This section searches 16 crystals that contain lithium for a bulk modulus of 58 GPa within 5 GPa. Each candidate is calculated in turn with PET-OMat-S in UPET.

The following table shows the volume per atom of each candidate, taken from earlier calculations.

| candidate | volume per atom (Å³) |
|---|---|
| Li2InAg (F-43m) | 17.915 |
| Li6MnCl8 (Fm-3m) | 18.497 |
| LiLu2ZnIn2 (P-6m2) | 22.144 |
| LiTlCuAu (F-43m) | 16.849 |
| LiLu4InS8 (F-43m) | 24.001 |
| LiNbTeO6 (R3) | 11.855 |
| LiFeN (P6_3mc) | 10.717 |
| Li2PtP2O7 (Imma) | 13.035 |
| LiTaO3 (cubic perovskite) | 12.419 |
| Li2GeTe3 (Imm2) | 31.053 |
| SrCaLi2H6 (P4/mmm) | 10.257 |
| Na2LiCuTe2 (P-6m2) | 24.651 |
| LiIn2Rh (Heusler) | 17.371 |
| Li3TaTe2Se2 (Cmm2) | 33.871 |
| Li2TaNbO6 (P4/m) | 11.696 |
| LiAlCo4Se8 (F-43m) | 19.006 |

For crystals that contain lithium, earlier results link a larger volume per atom to a mostly lower bulk modulus, and the search relies on this link. The search starts at LiAlCo4Se8, whose bulk modulus is 71 GPa. We continue with LiLu2ZnIn2, whose volume per atom is larger at 22.144 Å³, because the last result is too high. This yields 54 GPa. The value lies within the tolerance, so this is the crystal in question and no further candidates need checking.